## AlGa2B3N6 (Amm2): lattice parameter a against pressure

At which pressure does the lattice parameter a of AlGa2B3N6 (Amm2) reach 6.337 Å, to within 0.030 Å? Calculations with PBE+D3(BJ) in VASP 6.6.1 answer this. Calculations are limited to 0, 1.5, 3 and 6 GPa.

A first run is made at 0 GPa. It gives 6.592 Å.

So far the result is too high. It is known that pressure usually shortens the lattice parameters. The search therefore moves to 3 GPa, which gives 6.148 Å.

A straight line through the two latest points meets the target at roughly 1.7 GPa. Next is 1.5 GPa, the nearest available, giving 6.330 Å.

This is close enough, and the search ends.

Table of runs, in order of calculation.

<table>
<tr><th>pressure (GPa)</th><th>a (Å)</th></tr>
<tr><td>0</td><td>6.592</td></tr>
<tr><td>3</td><td>6.148</td></tr>
<tr><td>1.5</td><td>6.330</td></tr>
</table>